## Finding the share of Hg replaced by Mg that gives HgTe (zinc blende) its desired maximum zone-centre vibration frequency

At which share of Hg replaced by Mg does the maximum zone-centre vibration frequency of HgTe (zinc blende) reach 128 cm⁻¹, within 7 cm⁻¹? Calculations with PBEsol in VASP are used to answer this question. Within this study, a crystal can be computed at 0, 25, 50, 75 and 100 % only.

The first run, at 75 %, gives 264 cm⁻¹. The value exceeds the target. Since one point alone gives no direction, a further run follows at 100 %, yielding 281 cm⁻¹. That moved away from the target. The search therefore turns to the opposite side, at 50 %, which yields 253 cm⁻¹. That moved in the right direction, though not sufficiently. Continuing to 25 % yields 241 cm⁻¹. The last step went the right way but not far enough, so the next run is at 0 %, further on. It gives 132 cm⁻¹. The result falls within the tolerance, which concludes the search.